Which of 10 crystals of space group I4/mmm comes to a Debye temperature of 337.2 K, give or take 8.0 K? To find out, EAM calculations in LAMMPS 22 Jul 2025 are run for one candidate at a time. For each candidate the volume per atom is already known from earlier calculations, and these values are collected in the following table.

| candidate | volume per atom (Å³) |
|---|---|
| Ti3Co4 | 13.707 |
| CoNi8 | 10.927 |
| Cu4Ag5 | 15.182 |
| CoAg2 | 15.182 |
| Al2Cu | 13.432 |
| Fe2PdPt | 12.983 |
| Fe2Ni5Pd | 11.699 |
| Fe2CoNi | 11.368 |
| Au8Pt | 16.763 |
| Fe3Co2 | 11.432 |

The choice is guided by earlier results for crystals of space group I4/mmm, in which the Debye temperature mostly falls as the volume per atom rises. First to be calculated is Au8Pt, which comes out at 157.6 K. Since the result lies below the target, the next candidate should have a smaller volume per atom. The crystal Fe2PdPt, with 12.983 Å³, gives 293.4 K. The last two results, taken on a straight line, point to a volume per atom of about 11.764 Å³, so Fe2Ni5Pd is chosen, whose volume per atom of 11.699 Å³ is closest among those left. It gives 382.3 K. The search ends here without a match. Taken together, the results so far and the rule that guided the search place the volume per atom of the wanted crystal between 11.699 Å³ and 12.983 Å³, yet none of the untried candidates falls in that range. The closest value found was that of Fe2PdPt, at 293.4 K.